# Progress on finding the biaxial strain in the (0001) plane that gives AlBiO3 (R3m) the wanted density

At what biaxial strain in the (0001) plane does the density of AlBiO3 (R3m) come to 8.222 g/cm³, within 0.030 g/cm³? To answer this, we ran calculations with MACE-MPA-0 in MACE at a sequence of settings. Only the settings -2.4, -1.2, 0, +1.2 and +2.4 % were available for runs, and no values between them have been computed.

At 0 %, the first calculation returned 8.033 g/cm³.

The value obtained so far was too low, and since stretching a crystal usually lowers its density, the search moved to −1.2 %, which gave 8.206 g/cm³. Since this is within the tolerance, the search was complete.